The search covers 13 crystals of space group I-4. Target: an effective hole mass of 1.5 mₑ, within 0.1 mₑ. Each run is one PBEsol calculation in VASP for one candidate.

The table lists the minimum direct gap for each candidate. These values come from earlier calculations.

```
candidate   minimum direct gap (eV)
BeAg2SnS4                     0.868
MgAg2SiTe4                    0.825
Zr2HfSnO8                     3.765
ScCdSbS4                      1.357
Zn2AlPN4                      3.473
LiLaW2Se8                     0.397
HfSnS4                        1.644
CdGePbS4                      2.288
ZrHfTiGeO8                    3.466
GaIn4P5                       0.762
LaScNb2O8                     3.560
GaInB2N4                      2.856
Al2CuAgSe4                    0.920
```

We use a trend from earlier results. In crystals of space group I-4, the effective hole mass is mostly larger when the minimum direct gap is larger.

For GaInB2N4, the first candidate, the effective hole mass is 1.1 mₑ. Too low. We move to a larger minimum direct gap and pick Zr2HfSnO8, whose minimum direct gap is 3.765 eV. This gives 1.5 mₑ. The result is within the tolerance of the target. We have found the crystal.